# Tuning the mean nearest-neighbour distance of NiPt3 (Cu3Au type) by shear strain between [110] and [001]

The aim here is to find the shear strain between [110] and [001] at which NiPt3 (Cu3Au type) has a mean nearest-neighbour distance of 2.6999 Å, to within 0.0030 Å. The runs were done with MACE-MPA-0 in MACE. Bear in mind that we can only look at 0, +2.25, +4.5 and +6.75 %, since those are the settings for which runs can be done here.

Starting from 0 %, the first result is 2.7448 Å.

The first run sat at one end of the available settings and its value came out too high. That leaves only the settings on one side, so the next run uses +4.5 %, which gives 2.7013 Å.

That is close enough to the target of 2.6999 Å, and the search ends.